## Tuning the Drude plasma energy of HfN (rock salt) by biaxial strain in the (110) plane

I wanted to know at which biaxial strain in the (110) plane the Drude plasma energy of HfN (rock salt) reaches 9.461 eV, within 0.007 eV. I answered this with calculations using PBEsol in VASP 6.6.1. The answer has to come from runs at -3.6, -2.4, -1.2 and 0 %, as I cannot run at any other setting.

My first run was at 0 %, and the result is 9.402 eV. At the extreme setting used first, the result was too low. I therefore turned to the remaining side and ran -2.4 %, which gives 9.496 eV. Drawing a straight line through the last two points puts the target at about -1.5 %. At -1.2 %, the closest available setting, the result is 9.460 eV. I accepted this value, since it lies within the tolerance, and made no further runs.